### Search over biaxial strain in the (001) plane for a set volume per atom of ScGeSbTe4 (Cmme)

The volume per atom of ScGeSbTe4 (Cmme) should come to 30.7 Å³ (tolerance 0.1 Å³). The biaxial strain in the (001) plane is varied, and each setting is calculated with PBE in GPAW. Calculations are limited to -0.8, 0, +0.8 and +1.6 %.

Run 1, at -0.8 %, yields 30.4 Å³. So far the value is too low. Known from physics: stretching a crystal usually gives it more volume. Next run uses 0 % and gives 30.7 Å³. This meets the target of 30.7 Å³. Search ends.